# A search among crystals of three elements for a chosen density

To find a crystal among 12 crystals of three elements with a density of 3.19 g/cm³, within 0.20 g/cm³, the candidates were calculated one by one with PET-OMat-S, using UPET.

Each candidate's mean atomic mass was available in advance and is shown in the table below.

| candidate | structure | mean atomic mass (u) |
|---|---|---|
| Ru2B3C | Pmn2_1 | 41.10 |
| LiCrS2 | C2/m | 30.76 |
| Co3Pd3Sn2 | R-3m | 91.68 |
| Si7Ge2Sn | R3m | 46.06 |
| ScAl7N8 | Cm | 21.62 |
| ScIn3C3 | P-6m2 | 60.78 |
| Ga3Ag3Sn2 | Pmm2 | 96.27 |
| ZrNi2Si2 | I4/mmm | 52.96 |
| Ga3In2As5 | C2 | 81.34 |
| TaSi4C5 | R3m | 35.33 |
| Co3SnC | Pm-3m | 61.50 |
| MgTiN2 | P3m1 | 25.05 |

Earlier results for crystals of three elements showed that those with a higher mean atomic mass mostly had a higher density, and this guided the choice of candidates. For the first candidate, ZrNi2Si2, the calculation gave a density of 6.39 g/cm³. The value exceeded the target, and ScAl7N8, whose mean atomic mass of 21.62 u was lower, was calculated next. It gave 3.24 g/cm³. This crystal therefore matched the target of 3.19 g/cm³, and the search was complete after two runs.